### Thickness of a film with (11-20) faces and the electron affinity of SnPbSe2 (R-3m)

Calculations with PBE in SIESTA 5.4.2 are used to find the thickness of a film with (11-20) faces at which SnPbSe2 (R-3m) attains an electron affinity of 3.2 eV, to within 0.1 eV. All structures had been relaxed with r2SCAN prior to the calculations reported here. Calculations are available only at the settings 4.3, 8.7, 13 and 17.3 Å.

The first run, at 17.3 Å, gives 3.7 eV. The value from the first run, made at the end of the available range, is too high. The search accordingly moves to the settings that remain on one side, beginning with 8.7 Å, which gives 3.5 eV.

The last step did not go far enough, so 4.3 Å follows, with a result of 3.2 eV. This is within the tolerance, and the search ends after three runs.